The search seeks, among 12 crystals that contain barium, one with an effective hole mass of 1.24 mₑ to within 0.09 mₑ, calculating each candidate in turn with r2SCAN in VASP.

Earlier calculations provide the minimum direct gap for every candidate, as shown below.

\begin{tabular}{lr}
\hline
candidate & minimum direct gap (eV) \\
\hline
BaCaTiO4 (I4mm) & 2.47 \\
BaPtS3 (P6\_3/mmc) & 1.15 \\
Ba2Ca2BiAsS (I4mm) & 0.80 \\
BaBe2As2 (I4/mmm) & 0.53 \\
BaAg2S2 (I4/mmm) & 1.49 \\
BaZr2PbO6 (I-42m) & 3.91 \\
Ba2SrTeO6 (R-3) & 4.38 \\
Ba3In2Se3O3 (Imm2) & 0.78 \\
BaMnSbF (P4/nmm) & 1.14 \\
Ba3SrTa2O9 (P6\_3/mmc) & 4.44 \\
Ba4Y2ScInSe10 (Cm) & 1.89 \\
BaTiTe3 (P3m1) & 0.54 \\
\hline
\end{tabular}

The choice is guided by earlier results for crystals that contain barium, in which the effective hole mass is mostly larger where the minimum direct gap is larger.

Calculation begins with Ba3In2Se3O3, whose effective hole mass is 0.65 mₑ.

Too low, so the search turns to a larger minimum direct gap, choosing BaAg2S2 (1.49 eV), which gives 0.96 mₑ.

From the last two results, a linear estimate gives a minimum direct gap of about 2.13 eV. The closest candidate left is Ba4Y2ScInSe10 (1.89 eV), which gives 0.52 mₑ.

Ba4Y2ScInSe10 moves the result away from the target, so more than minimum direct gap matters. Since the value is too low, BaZr2PbO6 follows, with its larger minimum direct gap of 3.91 eV. The result is 1.22 mₑ.

This crystal is therefore the one sought, and the search ends.